## Picking a crystal by shear modulus from among crystals of three elements

Let's find a crystal among 14 crystals of three elements whose shear modulus is 28 GPa, within 3 GPa. We run UPET with PET-OMat-S+D3(BJ) on one candidate at a time. From earlier calculations, we already know the volume per atom of each candidate:

\begin{tabular}{lrr}
\hline
candidate & structure & volume per atom (Å³) \\
\hline
InBiS3 & R3m & 23.7 \\
MgSiN2 & P3m1 & 10.8 \\
BeMoO4 & F-43m & 19.8 \\
AgSi2P3 & Imm2 & 19.0 \\
Sr6GeO8 & Fm-3m & 16.9 \\
ScNbSi2 & Pmn2\_1 & 16.0 \\
Sb4Te5S & Pm & 30.5 \\
LiInTe2 & R3m & 31.7 \\
Ge3Sn3N8 & P-6 & 14.2 \\
SnPbI4 & P2/m & 41.1 \\
Al8Se5S3 & Pm & 23.5 \\
Al4P3N & Amm2 & 17.4 \\
W2Te3Se & P-3m1 & 23.3 \\
Al5As2P3 & I-4m2 & 21.2 \\
\hline
\end{tabular}

Among crystals of three elements, earlier results show that a larger volume per atom mostly comes with a lower shear modulus. This guides which candidate we try next.

1. We start with Ge3Sn3N8, and its shear modulus comes out as 51 GPa.
2. Too high. BeMoO4, whose volume per atom is 19.8 Å³, is larger in volume per atom and gives 28 GPa.

That matches the target of 28 GPa, and we can stop after two runs.